**Search among crystals that contain oxygen for a chosen density**

Which of 12 crystals that contain oxygen has a density of 8.010 g/cm³, within 0.200 g/cm³? The density is calculated for one candidate at a time with PBEsol in VASP. The table below gives the known mean atomic mass of every candidate.

| candidate | structure | mean atomic mass (u) |
|---|---|---|
| Sr2TaInO6 | Fm-3m | 56.70 |
| LuYO3 | C2/m | 62.37 |
| Li2TaNbO6 | C2 | 38.37 |
| TaNbAg2O6 | Fm-3m | 58.56 |
| Al3In3WO12 | R3 | 42.17 |
| HfZn4SnO8 | F-43m | 49.05 |
| SnO2 | C2/c | 50.24 |
| K2HBrO | P2_1/m | 35.02 |
| K2TiO3 | Immm | 29.01 |
| CdHgO2 | P4/mmm | 86.25 |
| GeO2 | Fddd | 34.88 |
| RbClO3 | P2_1/m | 33.78 |

Earlier data on crystals that contain oxygen link the mean atomic mass to the density. A higher mean atomic mass there mostly means a higher density. This directs the search.

First candidate: K2TiO3, with a density of 3.605 g/cm³.

The value falls short. Moving to a higher mean atomic mass, the next candidate is TaNbAg2O6 (58.56 u). It gives 7.881 g/cm³.

The crystal meets the target. No further candidates are needed.